**Which of the crystals that contain selenium has the band gap we want**

Among 13 crystals that contain selenium, I searched for one with a band gap of 2.457 eV, within 0.050 eV. The calculations used LDA in GPAW 26.7.0, one candidate per run. The candidates and their known mean atomic mass:

| candidate | structure | mean atomic mass (u) |
|---|---|---|
| W2Te3Se | P3m1 | 138.24 |
| CdSnTeSe | Pmm2 | 109.42 |
| GeSnSeS | P4/mmm | 75.59 |
| Al2GeSe | I-42d | 51.39 |
| Zn3BeSeS3 | P3m1 | 47.54 |
| CsNaMgSe2 | P-4m2 | 67.63 |
| Ge2Sb2Se2S3 | Cm | 71.43 |
| HgSe | rock salt | 139.78 |
| K2SeBr6 | Fm-3m | 70.73 |
| Cd4SeS3 | P3m1 | 78.10 |
| GeSeS | I2_12_12_1 | 61.22 |
| In4SeS3 | P3m1 | 79.30 |
| VSe | WC type | 64.96 |

Earlier results for crystals that contain selenium show that those with a higher mean atomic mass mostly have a smaller band gap. I used that to choose among the candidates.

The search began with GeSnSeS. That gives 0.000 eV. Too low, so I picked Zn3BeSeS3, whose mean atomic mass is lower at 47.54 u. Its result is 2.435 eV. This is the one. The search among the crystals stops here.